### Finding the pressure at which Hg2TeSe (R3m) reaches a set density

Using Stillinger-Weber in LAMMPS, runs at several settings of pressure are made until the density of Hg2TeSe (R3m) lies within 0.1 g/cm³ of 8.2 g/cm³. The setting must be one of 0, 1.5, 3 and 6 GPa, as no other runs are possible.

Starting at 6 GPa, the result is 9.2 g/cm³. The value so far is too high. Since pressure raises the density, the next setting is 1.5 GPa, which gives 8.4 g/cm³.

Next comes 0 GPa, the available setting nearest to 0.4 GPa, where a straight line through the last two runs reaches the target. It gives 8.2 g/cm³. That result is close enough to the target of 8.2 g/cm³, and the search stops after three runs.